The question is which strain along [11-20] under uniaxial stress gives MgZnGe2O6 (R3) a mean nearest-neighbour distance of 1.891 Å, within a tolerance of 0.001 Å. Each step is a calculation with PBEsol, carried out in VASP. Runs are available at -2.4, -1.2, 0, +1.2 and +2.4 % and at no other settings.

A first calculation at 0 % yields 1.903 Å. So far the result is too high. Physics offers a guide here: stretching a crystal usually moves its atoms apart. Following that hint, the next run uses -1.2 % and yields 1.896 Å.

Fitting a straight line to the last two points puts the target near -2.1 %. At -2.4 %, the nearest setting available, the result is 1.891 Å. At -2.4 %, with 1.891 Å, the target is reached after three runs.